The task is to find, among 13 crystals that contain zinc, one whose band gap is 1.145 eV to within 0.200 eV. Each candidate is calculated separately with HSE06@PBE in GPAW 26.7.0. All crystal structures had first been relaxed with PBEsol, and the calculations start from these.

The mean atomic mass of every candidate is already known and is listed below.

| candidate | mean atomic mass (u) |
|---|---|
| MgZnCd2TeS3 (P1) | 67.3 |
| Zn6Te2SeS3 (P3m1) | 68.6 |
| ZnIn2Te2Se2 (C2) | 101.2 |
| ZnCd6Te6S (Cm) | 109.8 |
| ZnSi2O5 (Cmcm) | 25.2 |
| MgZn2CdSe4 (Pm) | 72.9 |
| CaZnC2O6 (R-3) | 22.5 |
| Mg4ZnCdO6 (P-3m1) | 30.9 |
| Mg2ZnO3 (Immm) | 27.0 |
| ZnSn2O5 (Cmcm) | 47.8 |
| Zn4Te2SeS (P-42m) | 78.5 |
| Mg8ZnCdO10 (C2/m) | 26.6 |
| MgZn2Ga2O6 (R3m) | 35.5 |

Earlier results for crystals that contain zinc show that those with a higher mean atomic mass mostly have a smaller band gap. This guides the choice.

1. The search starts with Zn4Te2SeS, which gives 1.874 eV.
2. Too high. A higher mean atomic mass should help, so the next candidate is ZnIn2Te2Se2, with a mean atomic mass of 101.2 u. It gives 1.303 eV.

This is the crystal we were looking for, so the search ends here.